Finding the biaxial strain in its plane at which ZnCdP2S6 (single layer) reaches a target ionisation energy

We look for the biaxial strain in its plane at which ZnCdP2S6 (single layer) has an ionisation energy of 6.14 eV. A difference of 0.01 eV is allowed. The runs use PBE in VASP 6.6.1. The choice is limited to -2, -1, 0, +1 and +2 %. A run at a setting in between is not possible.

We start at 0 %. The result is 6.21 eV. This lies above the target. A second run at −1 % shows the direction. It gives 6.15 eV. The value matches 6.14 eV within the tolerance, and no further run is needed.